Which of 12 crystals that contain phosphorus has an effective hole mass of 0.15 mₑ, to within 0.01 mₑ? We calculate the effective hole mass with SCAN in VASP 6.6.1, one candidate at a time. We start from values of band gap that were already calculated for every candidate:

\begin{tabular}{lr}
\hline
candidate & band gap (eV) \\
\hline
B5As2P3 (R3m) & 1.2 \\
GaIn4AsP4 (Imm2) & 0.8 \\
AlIn4AsP4 (Imm2) & 1.1 \\
Al2GaAsP2 (I-4m2) & 1.8 \\
AlGaInP3 (P3m1) & 1.5 \\
Al2InP3 (I-4m2) & 1.9 \\
Al6Sb3As2P (Cm) & 0.8 \\
B5As4P (R3m) & 1.3 \\
Ga5SbAs2P2 (Imm2) & 0.7 \\
Al4InP5 (R3m) & 1.4 \\
In2AsP (Pmn2\_1) & 0.4 \\
Li6AsP (P-6m2) & 1.0 \\
\hline
\end{tabular}

We let earlier results for crystals that contain phosphorus guide the choice. In those, a larger band gap mostly came with a larger effective hole mass.

First we calculate Li6AsP and find 0.56 mₑ.

Since we are above the target, we choose a crystal with a smaller band gap. In2AsP, at 0.4 eV, gives 0.09 mₑ.

We fall short of the target, so the next candidate is Ga5SbAs2P2, with a larger band gap of 0.7 eV. Its result is 0.12 mₑ.

This is too low, so we turn to a crystal with a larger band gap: GaIn4AsP4, whose band gap is 0.8 eV. It gives 0.15 mₑ.

This value is within the tolerance, so this crystal is the one we wanted.